### Matching a target phonon-limited resistivity at 300 K within crystals that contain palladium

I search 10 crystals that contain palladium for a phonon-limited resistivity at 300 K of 14.85 μΩ cm, within 0.50 μΩ cm, calculating each candidate in turn with PBEsol in the unnamed code.

The table gives the Drude plasma energy of each candidate, taken from earlier calculations.

```
candidate	structure	Drude plasma energy (eV)
Au3Pd	I4/mmm	7.192
Au3Pd	Cu3Au type	7.268
Cu2Pd	I4/mmm	6.574
AuPd3	I4/mmm	5.319
YPd2Si2	I4/mmm	5.421
PdSn	NiAs type	7.318
PdTe2	CdI2 type	5.695
TiPd3	Cu3Au type	2.628
Cu3Pd	I4/mmm	7.041
Ag3Pd	I4/mmm	7.317
```

For crystals that contain palladium, earlier results link a higher Drude plasma energy to a lower value of phonon-limited resistivity at 300 K in most cases. I pick candidates with this in mind.

I start with Ag3Pd, which gives 1.80 μΩ cm.

That is too low, so I take a crystal with a lower Drude plasma energy next: YPd2Si2, whose Drude plasma energy is 5.421 eV. It gives 15.05 μΩ cm.

With this crystal the search is complete after two runs.